# Tuning the mean nearest-neighbour distance of SiGe2 (I4_1/amd) by biaxial strain in the (001) plane

The mean nearest-neighbour distance of SiGe2 (I4_1/amd) is to be brought to 2.451 Å, within 0.002 Å, by choosing the biaxial strain in the (001) plane. The calculations use VASP 6.6.1 with optB86b-vdW. Calculations can be done at 0, +1, +2 and +3 % and at no other setting.

The first run, at +3 %, gives 2.462 Å. It is known that stretching a crystal usually moves its atoms apart. With the current value too high, the search continues at +1 %, which yields 2.441 Å. A linear estimate from the last two runs puts the target at about +2.0 %. The nearest available setting, +2 %, gives 2.451 Å. The search ends here, after three runs: +2 % gives 2.451 Å, close enough to 2.451 Å.